At which thickness of a film with (100) faces does the surface energy of MgGeN2 (Pna2_1) come to 2.105 J/m², within 0.001 J/m²? We answer this with MACE-MPA-0+D3(BJ) calculations in MACE. We can only run the calculation at 5.5, 8.3, 11 and 13.8 Å.

Our first run is at 5.5 Å and gives 1.990 J/m².

A first run at the outermost setting gave a value that was too low. The only way to go from there is toward the other end, so we tried 8.3 Å next and got 2.092 J/m².

The last step helped but did not go far enough, so we move on to 11 Å. The result there is 2.105 J/m².

This is close enough to the target of 2.105 J/m², and the search ends after three runs.